## Picking a crystal by its effective hole mass from crystals that contain nitrogen

One of 8 crystals that contain nitrogen is wanted whose effective hole mass is 1.41 mₑ within 0.03 mₑ. The effective hole mass comes from PBE runs in Quantum ESPRESSO, one crystal per run. Earlier calculations give the following minimum direct gaps for the candidates.

<table>
<tr><th>candidate</th><th>structure</th><th>minimum direct gap (eV)</th></tr>
<tr><td>Al2GaIn2N5</td><td>R3m</td><td>0.765</td></tr>
<tr><td>Hf2SnN4</td><td>Imma</td><td>1.673</td></tr>
<tr><td>InB3N4</td><td>P-43m</td><td>3.422</td></tr>
<tr><td>InAlN2</td><td>P4/mmm</td><td>2.113</td></tr>
<tr><td>Si3N4</td><td>P31c</td><td>4.745</td></tr>
<tr><td>Sc2AlGaN4</td><td>C2/m</td><td>1.674</td></tr>
<tr><td>AlIn2BN4</td><td>I-42m</td><td>0.796</td></tr>
<tr><td>Al2GaIn3N6</td><td>P3m1</td><td>0.353</td></tr>
</table>

The minimum direct gap serves as a guide here, since earlier results for crystals that contain nitrogen show that a larger minimum direct gap mostly comes with a larger effective hole mass.

First run: Al2GaIn2N5, giving 0.38 mₑ. Too low, so next comes a crystal with a larger minimum direct gap: Si3N4, at 4.745 eV. It gives 1.42 mₑ. This is the crystal that was looked for. Total: two runs.